## Candidate selection for a required electron affinity among sheets that contain iodine

The task is to find which of 9 sheets that contain iodine has an electron affinity of 2.36 eV, to within 0.09 eV. The electron affinity is calculated for one candidate at a time with PBE in CP2K. The table below lists the band gap of every candidate, as obtained in earlier calculations.

```
candidate  band gap (eV)
TaIBrO              0.94
NbSeSI2             1.40
GeSnI4              1.91
LaBiI6              2.97
BaIF                4.56
VIBrO               0.61
BaSrI2F2            4.39
NbIBrO              0.89
Ge2IN               0.89
```

In sheets that contain iodine, earlier calculations show the electron affinity tending to be smaller when the band gap is larger. Candidates are chosen with this in mind.

First candidate: TaIBrO, giving an electron affinity of 4.06 eV. The value exceeds the target. We therefore moved to LaBiI6, whose band gap is larger at 2.97 eV, and obtained 3.78 eV. Since the value is too high, the search moves to a larger band gap and takes BaIF (4.56 eV), which yields 2.20 eV. From the last two results, a linear estimate puts the target at a band gap of roughly 4.40 eV. Among those left, BaSrI2F2 is nearest with 4.39 eV. It yielded 2.32 eV. This is the crystal sought, and the search ends after four runs.